Reaching a chosen volume per atom in HfTiN (Cmmm) by adjusting the biaxial strain in the (100) plane

At which biaxial strain in the (100) plane does HfTiN (Cmmm) attain a volume per atom of 13.19 Å³, within 0.03 Å³? PET-MAD-S 1.6 calculations in UPET 0.3.1 address this. The accessible settings are limited to -3, -2, -1 and 0 %.

A first calculation at 0 % returns 13.80 Å³. At this stage the result is too high. It is known that stretching a crystal usually gives it more volume. The search therefore moves to -1 %, which yields 13.59 Å³. From a straight line through the two latest results, the target lies near -2.9 %. We use -3 %, the closest setting, and obtain 13.20 Å³. This value is within the tolerance, and the search stops here after three runs.

For reference, each run is given below in chronological order.

| strain (%) | volume per atom (Å³) |
|---|---|
| 0 | 13.80 |
| -1 | 13.59 |
| -3 | 13.20 |